# The ionisation energy across films with (11-20) faces and the search for a match

Our target is an ionisation energy of 7.1 eV, within 0.1 eV, among 9 films with (11-20) faces. Candidates are calculated one at a time with PBEsol in VASP 6.6.1.

Each candidate's band gap is already available from earlier calculations, and we list these values here.

| candidate | crystal structure | film | band gap (eV) |
|---|---|---|---|
| ZnCdHgTe3(11-20) | P3m1 | 9.0 Å | 1.161 |
| MgTe(11-20) | wurtzite | 9.1 Å | 2.682 |
| LiAgCl2(11-20) | R-3m | 3.7 Å | 3.968 |
| Al2Ga2SbAs3(11-20) | R3m | 10.2 Å | 0.473 |
| TlSbPBr(11-20) | R3m | 4.0 Å | 1.092 |
| Cd2PI(11-20) | P3m1 | 4.3 Å | 2.263 |
| GePb4Te4Se(11-20) | R3m | 8.8 Å | 0.755 |
| KGdS2(11-20) | R-3m | 8.1 Å | 1.652 |
| Ga3AlN4(11-20) | P3m1 | 6.3 Å | 2.029 |

We are guided by earlier results for films with (11-20) faces, in which a larger band gap mostly came with a higher ionisation energy. First in line is Al2Ga2SbAs3(11-20). Its ionisation energy is 4.9 eV. The value lies below the target, so we move to MgTe(11-20), whose larger band gap of 2.682 eV should help. It gives 6.0 eV. Being below the target, this calls for a candidate with a larger band gap. LiAgCl2(11-20), at 3.968 eV, gives 7.1 eV. This meets the target of 7.1 eV within the tolerance, so the search ends with this crystal.